### The band gap of crystals of space group C2/m that contain selenium and the search for a target value

Here, 11 crystals of space group C2/m that contain selenium are candidates. One of them should have a band gap of 0.387 eV, within 0.070 eV. The candidates are calculated one by one with GLLB-SC, using GPAW. A separate method, r2SCAN+D3(BJ), was used earlier to relax the structures.

The candidates are listed below, with their known mean atomic mass.

| candidate | mean atomic mass (u) |
|---|---|
| ZrSeS | 67 |
| GeSnSe2S2 | 69 |
| Sb4Te5Se | 120 |
| ZrHf4Se10 | 106 |
| Sn2SeS3 | 69 |
| SnSeS | 77 |
| HfSeS | 97 |
| AlSe | 53 |
| BiSbTe2Se | 133 |
| MoTeSe | 101 |
| GaSe | 74 |

It has been found for crystals of space group C2/m that contain selenium that, where the mean atomic mass is higher, the band gap is mostly smaller. This guides the search.

For HfSeS, taken first, a band gap of 1.367 eV is found. The result is too high. A higher mean atomic mass is therefore sought. BiSbTe2Se is chosen (133 u), and it gives 0.397 eV. This is the crystal that was looked for, and the search ends.